Finding the pressure that gives MgAg (CsCl type) its target Drude plasma energy

For MgAg (CsCl type), we are looking for the pressure that gives a Drude plasma energy of 8.826 eV within 0.030 eV. Each run is a PBEsol calculation in FLEUR. We can carry out the calculations at 0, 4, 8 and 12 GPa, and at no other settings.

Starting from 4 GPa, we get 8.639 eV. That is too low, and one run doesn't tell us which way to go, so we tried 12 GPa next. It gives 8.879 eV. Between 4 GPa and 12 GPa the value crosses the target, so 8 GPa was next. It gives 8.752 eV. Between the neighbouring settings 8 GPa and 12 GPa lies the target of 8.826 eV, and neither result lands within the tolerance. The nearest is 12 GPa at 8.879 eV. For reference, a straight line through both results hits 8.826 eV at about 10.3 GPa.